Effect of biaxial strain in the (001) plane on the band gap of Ge4TeSe2S (Pm), with a target value in view

At which biaxial strain in the (001) plane does the band gap of Ge4TeSe2S (Pm) reach 0.47 eV, within 0.02 eV? I answer this with LDA calculations in PySCF. All calculations start from structures relaxed with rev-vdW-DF2. The settings I can compute are limited to -2, -1, 0, +1 and +2 %.

Run one, at 0 %: 0.65 eV.

That is too high, and one run does not show which way to go, so I try -2 %. It gives 0.26 eV.

A straight line through the last two runs reaches the target at about -0.9 %. The nearest available setting is -1 %, which gives 0.46 eV.

This result lies within the tolerance of the target, and I stop after three runs.